Goal: find which of 9 crystals of three elements has a band gap of 5.609 eV, within 0.300 eV. The band gap is calculated for one candidate at a time with HSE06@PBE in GPAW. Geometries come from an earlier relaxation with PBEsol. The mean atomic mass is already known for every candidate and is listed below.

| candidate | structure | mean atomic mass (u) |
|---|---|---|
| CaSnO2 | P4mm | 47.70 |
| KYO2 | R-3m | 40.00 |
| NaLi2F3 | P2/m | 15.64 |
| LiNbF6 | R-3 | 26.73 |
| WPbSe4 | I4_1/a | 117.82 |
| GaPO4 | C222_1 | 27.45 |
| BaNaBi | P-62m | 123.10 |
| AlPS4 | I-4 | 31.03 |
| WBi2O6 | Cmce | 77.53 |

The choice follows earlier results for crystals of three elements: those with a higher mean atomic mass mostly have a smaller band gap.

WPbSe4 is calculated first and gives 0.837 eV.

To raise the result, the next crystal has a lower mean atomic mass: WBi2O6, at 77.53 u. Its calculation gives 1.839 eV.

Since the value is too low, GaPO4 is tried next for its lower mean atomic mass of 27.45 u. It gives 6.509 eV.

The last two results give a linear estimate of about 37.10 u for the mean atomic mass. Among the remaining crystals KYO2 is closest, at 40.00 u. It gives 5.813 eV.

This is the crystal sought, and the search ends.